Goal: the strain along [111] under uniaxial stress where HfN (rock salt)'s volume per atom comes to 11.62 Å³, within 0.01 Å³. Calculations are done with HSE06 in the unnamed plane-wave code. The choice of setting is limited to -0.8, 0, +0.8 and +1.6 %.

At 0 %, the first run gives 11.55 Å³. At this point the value is too low. The next setting follows from a known fact: stretching a crystal usually gives it more volume. So we take +0.8 %. This gives 11.58 Å³. A linear estimate from the last two runs gives about +1.87 %. The closest setting we can use is +1.6 %. The result is 11.62 Å³. The value lies within the tolerance, so we stop.